Calculations with HSE06@PBE in GPAW were used to find the biaxial strain in the (0001) plane giving In8TeSe6S (R3m) a band gap of 1.126 eV, within 0.030 eV. Before these calculations, the structures had been relaxed with PBE+D3(BJ). No runs were possible between or beyond the listed settings, which were -3, -2, -1 and 0 %.

The run at 0 % came first and gave 0.903 eV. After the first run at an extreme setting gave a value that was too low, the search was limited to settings on one side. The result for -2 % was 1.306 eV. A straight line through the last two runs reached the target at about -1.1 %. The nearest setting available, -1 %, gave 1.109 eV. This was within the tolerance, and the search ended after three runs.